**Reaching a set density in LaCuO2 (R-3m) by varying the biaxial strain in the (0001) plane**

Which biaxial strain in the (0001) plane puts the density of LaCuO2 (R-3m) at 5.301 g/cm³, within 0.020 g/cm³? Calculations with r2SCAN in the unnamed code settle it. Runs are only available at -2.4, -1.2, 0, +1.2 and +2.4 %.

At 0 % the result is 5.380 g/cm³. The value is too high, and since stretching a crystal usually lowers its density, the next run uses +2.4 %. It gives 5.226 g/cm³. The last two runs, joined by a straight line, put the target near +1.2 %. The closest available, +1.2 %, gives 5.302 g/cm³. That is within the tolerance, so the search stops here.